# Screening crystals of space group P-6m2 that contain arsenic for a desired density

This search covers 13 crystals of space group P-6m2 that contain arsenic. The target is a density of 8.17 g/cm³, within 0.20 g/cm³, calculated with PBE in the unnamed plane-wave code for one candidate at a time. The table below gives the known mean atomic mass of every candidate.

```
candidate   mean atomic mass (u)
Al4AsPO3                      29
Ca3HfAs2C                     66
Pd2BiAs                      124
Ca3TiAs2C                     47
Al4AsPSe3                     50
Al4AsPTe3                     66
KBa2AsBr2                     91
Mn2AsCl                       55
Ca3ZrAs2C                     53
Ba2AuPtAs2                   136
Ca3VAs2C                      48
Ca3NbAs2C                     54
HfGaAs2F                      83
```

Previous calculations on crystals of space group P-6m2 that contain arsenic show a tendency for the density to be higher when the mean atomic mass is higher, and this informs the selection.

1. Starting with Al4AsPO3, the result is 3.32 g/cm³.
2. The result falls short of the target, so the search turns to a higher mean atomic mass. With KBa2AsBr2, whose mean atomic mass is 91 u, the value is 3.87 g/cm³.
3. The value lies below the target. The next candidate has a higher mean atomic mass: Ba2AuPtAs2, at 136 u, which gives 8.27 g/cm³.

This lies within the tolerance of the target, and the crystal is the one looked for. The search ends after three runs.